Screening crystals that contain gallium for a target band gap

Which of 9 crystals that contain gallium has a band gap of 1.485 eV, within 0.100 eV? To answer this, the band gap of one candidate after another is calculated with HSE06@PBE in GPAW 26.7.0. Before these calculations, all structures were relaxed with PBEsol.

The mean atomic mass is already known for each candidate and is listed in the following table.

```
candidate	mean atomic mass (u)
Ga5InAs4P2 (R3)	68.8
Al2GaAs2P (Cm)	50.8
Al4GaAs2P3 (P1)	42.0
Li2Ga2SO3 (Pc)	29.2
AlGa5As6 (Pm)	68.8
Ga5InSbAs2P3 (Pm)	69.0
NaGaSi2O6 (C2/c)	24.5
Al2GaP3 (P3m1)	36.1
Ga3As2P (P6_3mc)	65.0
```

The search is guided by a trend seen in earlier results for crystals that contain gallium, where a higher mean atomic mass mostly comes with a smaller band gap.

Starting with Al2GaP3, we obtain 2.261 eV.

The value is above the target. The next candidate therefore has a higher mean atomic mass: Al4GaAs2P3, at 42.0 u, gives 2.175 eV.

The result lies above the target, so the next choice is Ga3As2P, with a higher mean atomic mass of 65.0 u. This gives 1.524 eV.

That value is close enough to the target of 1.485 eV, so this crystal is the one sought.